We look for a crystal with a longitudinal speed of sound of 6.899 km/s, give or take 0.100 km/s, among 12 crystals of two elements. The calculations use r2SCAN in GPAW 26.7.0 and are done for one candidate at a time. From earlier calculations we already know the volume per atom of every candidate. These values are collected in the following table.

```
candidate    structure  volume per atom (Å³)
Ta3Fe            Fm-3m                 15.98
PbCl2         fluorite                 28.50
WC             WC type                 10.40
ZnAg              R-3m                 15.81
VRu          CsCl type                 13.61
YPd3        Cu3Au type                 17.22
AlRu         CsCl type                 13.37
LiBr       zinc blende                 25.30
CuAu3       Cu3Au type                 16.38
AlAg           WC type                 16.46
BeSe          wurtzite                 17.29
ZnTe            P6_422                 25.67
```

Since earlier results for crystals of two elements show the longitudinal speed of sound mostly falling as the volume per atom rises, we choose candidates with this in mind. For the first candidate, CuAu3, we obtain a longitudinal speed of sound of 3.436 km/s. The value falls short, which points to a crystal with a smaller volume per atom. For WC (volume per atom 10.40 Å³) the calculation yields 7.135 km/s. The result is above the target. The next candidate should have a larger volume per atom, so we take AlRu (13.37 Å³) and obtain 6.871 km/s. The result fits the target of 6.899 km/s, so this is the crystal we wanted. In all, the search took three runs.